The volume per atom of LiC (Immm) depends on the biaxial strain in the (001) plane. Runs with PBE+D3(BJ) in SIESTA 5.4.2 are used to find where it comes to 11.851 Å³, within 0.050 Å³. Runs can only be done at 0, +1.5, +3 and +4.5 %. Nothing in between is available.

We start at 0 % and obtain 11.257 Å³. We know that stretching a crystal usually gives it more volume. With the value so far too low, the next setting to try is +1.5 %. It gives 11.549 Å³.

From a linear estimate through the last two points, the target lies near +3.1 %. The closest available setting, +3 %, yields 11.854 Å³. This meets the tolerance, which ends the search after three runs.